The aim is to find which of 16 crystals of two elements has a minimum direct gap of 1.75 eV, to within 0.20 eV. The minimum direct gap is calculated with HSE06 in VASP, one candidate at a time.

For every candidate, the mean atomic mass is known in advance:

```
candidate,structure,mean atomic mass (u)
SiGe,zinc blende,50.4
SiO2,C222_1,20.0
Na3P,ReO3 type,25.0
InCl,Cmcm,75.1
GeSe2,P3_121,76.9
ZnTe,R3m,96.5
Ta2O5,C2/c,63.1
In3Ru,P4_2/mnm,111.4
WO3,P4/nmm,58.0
SnO2,rutile,50.2
SrO,rock salt,51.8
BeSe,zinc blende,44.0
CaO,rock salt,28.0
InO,I4/mmm,65.4
Nb2O5,C2/m,38.0
Ag3P,ReO3 type,88.6
```

In earlier results for crystals of two elements, a smaller minimum direct gap was mostly found where the mean atomic mass was higher. This relation, limited to crystals of two elements, is used to select candidates.

Beginning with SiGe, the result is 2.61 eV. The result is above the target, which points to a crystal with a higher mean atomic mass. InO, whose mean atomic mass is 65.4 u, gives 1.63 eV. The crystal sought has therefore been found, after two runs.